Which of the crystals of space group C2/m has the net spin moment per atom we want

We search 14 crystals of space group C2/m for a net spin moment per atom of 0.422 μB, within 0.080 μB, calculating one candidate at a time with r2SCAN in VASP. The geometry comes from another method: we relax each crystal structure with PBEsol before computing anything else. Earlier calculations already give the density of states near the Fermi level of each candidate, so we list them here.

```
candidate  DOS within 0.2 eV of the Fermi level (states/eV per atom)
Sr2ZrRuO6                                                      0.254
Fe3Ni2Pd                                                       0.694
Sr2RuSnO6                                                      0.430
Co3Ni2                                                         0.761
SrEuGa8                                                        0.281
CoCu                                                           0.587
ScFeBi2O6                                                      0.085
CrCo2CuO4                                                      0.099
CoCu3                                                          0.476
Fe6Ru                                                          0.674
MnFe2Co                                                        0.908
FeCo3Si2                                                       0.497
Sr2NbRuO6                                                      0.297
RuSnPb2O6                                                      0.332
```

Earlier results for crystals of space group C2/m show that those with a higher density of states near the Fermi level mostly have a larger net spin moment per atom. We use that to pick which candidate to try. We try CrCo2CuO4 first and find 0.564 μB. Too high. We move to a lower density of states near the Fermi level and take ScFeBi2O6, whose density of states near the Fermi level is 0.085 states/eV per atom. It gives 0.491 μB. That matches what we want, so this crystal is our answer.